Finding the pressure that gives FePt (P4/mmm) the wanted lattice parameter a

We want the pressure at which FePt (P4/mmm) has a lattice parameter a of 3.1372 Å, to within 0.0020 Å. To find it we run MEAM in LAMMPS 22 Jul 2025 at several settings. Only 0, 1.5, 3 and 6 GPa are available as settings for a run.

We start at 0 GPa and get 3.1536 Å. The value so far is too high. Since pressure usually shortens the lattice parameters, the next setting to try is 3 GPa, which gives 3.1308 Å. A straight line through the last two runs reaches the target at about 2.2 GPa. The nearest setting we can use is 1.5 GPa, and it gives 3.1420 Å. Between the neighbouring settings 1.5 GPa and 3 GPa the result passes through 3.1372 Å, but neither run lands within the tolerance. The nearest is 1.5 GPa with 3.1420 Å. A straight line between the two results puts the crossing at about 2.1 GPa. No setting is found.